The pressure at which ZrSi2 (Cmcm) attains a prescribed shortest interatomic distance

Calculations with PBE, carried out in the unnamed plane-wave code, are used to find the pressure at which ZrSi2 (Cmcm) has a shortest interatomic distance of 2.417 Å, to within 0.001 Å. At settings other than -2, -1, 0, 0.9, 2.1, 4.5, 9, 15 and 30 GPa, no runs could be done.

At 0 GPa, the first calculation yields 2.420 Å.

The current result is too high, and pressure usually brings the atoms closer together. This fixes the side on which the next setting is chosen. At 9 GPa the calculation gives 2.396 Å.

Drawing a straight line through the two most recent results gives an estimate of about 1.13 GPa. At the nearest available setting, 0.9 GPa, the value is 2.417 Å.

Since this value satisfies the tolerance, the search terminates after three runs.